The task is to pick, from 15 crystals that contain silver, a crystal whose volume per atom is 15.1 Å³, within 0.6 Å³. The volume per atom is computed with PBE+U in VASP, one candidate after another. The mean atomic mass is already known for every candidate, as listed below.

| candidate | mean atomic mass (u) |
|---|---|
| Y2V3Ag2O10 (I4/mmm) | 42 |
| NaVAg2F8 (Cmcm) | 37 |
| VAgSbO4 (P4_322) | 49 |
| CrFeAgF6 (P4_2nm) | 37 |
| Gd3ZnGa8Ag2 (Immm) | 94 |
| GdAgCl4 (Pbcn) | 68 |
| CrTlAgO3 (Pnma) | 69 |
| Co2AgF6 (P4_2/mnm) | 38 |
| EuCd8Ag4 (I4/mmm) | 114 |
| MnAg2GeO4 (Pc) | 51 |
| Eu2CdAg2 (P4/mbm) | 126 |
| VMn3Ag2O8 (P31c) | 40 |
| CoAgSnO4 (Imma) | 50 |
| FeNiAg2F7 (Imma) | 42 |
| TiV2Ag6F18 (P1) | 42 |

Among crystals that contain silver, the earlier results show a trend: a higher mean atomic mass mostly comes with a larger volume per atom. This tells us where to look.

For the first calculation I took CrFeAgF6. The result is 14.0 Å³.

This is too low. Going to a higher mean atomic mass leads to Y2V3Ag2O10, at 42 u, which gives 12.7 Å³.

With Y2V3Ag2O10 the value went the wrong way, contrary to the expected trend. The mean atomic mass clearly does not determine everything. Since the result is too low, I moved to a crystal with a higher mean atomic mass, namely MnAg2GeO4 (51 u), which gives 14.9 Å³.

So this is the one, and the search ends after three runs.